The question is which of 12 crystals of space group P6_3/mmc has a maximum atomic spin moment of 1.74 μB, within 0.07 μB. The maximum atomic spin moment is calculated with PBEsol+SOC in VASP, one candidate at a time. The crystal structures were relaxed with PBEsol before these calculations. The table below lists the density of states near the Fermi level of each candidate. These values come from earlier calculations.

\begin{tabular}{lr}
\hline
candidate & DOS within 0.2 eV of the Fermi level (states/eV per atom) \\
\hline
Fe3Sn & 0.66 \\
TiAg3 & 1.05 \\
MnCoGe & 0.79 \\
MnNiGe & 0.67 \\
GaFe3 & 0.76 \\
CrCoGe & 1.02 \\
InNi3 & 1.15 \\
Mn3Ga & 1.50 \\
Mn3Sn & 1.05 \\
CrNiGe & 0.78 \\
MnCrGe & 1.32 \\
MnNiSi & 0.60 \\
\hline
\end{tabular}

Earlier results for crystals of space group P6_3/mmc show a trend. Those with a higher density of states near the Fermi level mostly have a smaller maximum atomic spin moment. This trend guides the choice of candidates.

First, TiAg3 is calculated. It gives 0.63 μB. This is too low. So a crystal with a lower density of states near the Fermi level is next: MnNiGe, with 0.67 states/eV per atom. It gives 2.58 μB. The linear estimate for the density of states near the Fermi level is about 0.83 states/eV per atom. Of the remaining crystals, MnCoGe is closest, at 0.79 states/eV per atom. The value is 2.49 μB. The value exceeds the target. The search moves to a higher density of states near the Fermi level. CrCoGe has 1.02 states/eV per atom and gives 1.72 μB. This crystal reaches 1.74 μB within the tolerance. The search stops here.